Candidates are 8 films that contain silicon. Want ionisation energy at 6.38 eV, within 0.10 eV. WC in Quantum ESPRESSO, one at a time. Before these runs, all structures were relaxed with PBEsol. The table lists the band gap for each candidate. These values come from earlier calculations.

| candidate | crystal structure | film | band gap (eV) |
|---|---|---|---|
| Si5Ge(100) | I-4m2 | 5.8 Å, H-capped | 1.4 |
| Sc2TiSiO7(010) | Cm | 13.0 Å | 3.8 |
| SiGe2Br(001) | – | 10 Å, H-capped, Br at the surface | 0.6 |
| SiGe2H(001) | – | 10 Å, H-capped, H at the surface | 0.8 |
| SnSiO4(010) | Cmmm | 12.9 Å | 1.5 |
| SiGeN2O(010) | Cm | 8.9 Å | 2.0 |
| SiO2(110) | rutile | 5.9 Å | 4.1 |
| La2Si3N4O3(100) | P-42_1m | 11.7 Å | 1.9 |

Among films that contain silicon, earlier results link a larger band gap to a higher ionisation energy in most cases. The choice follows this.

First calculation, Si5Ge(100): 4.78 eV.

Under target, so larger band gap next. Candidate Sc2TiSiO7(010), band gap 3.8 eV. Result: 6.27 eV.

From the last two results, a straight line points to a band gap of about 4.0 eV. Ran SiO2(110) (4.1 eV): 8.13 eV.

Search stopped. The results so far and the search rule say the wanted crystal should have a band gap between 3.8 eV and 4.1 eV. No untried candidate falls in that range. Closest result: Sc2TiSiO7(010), with 6.27 eV.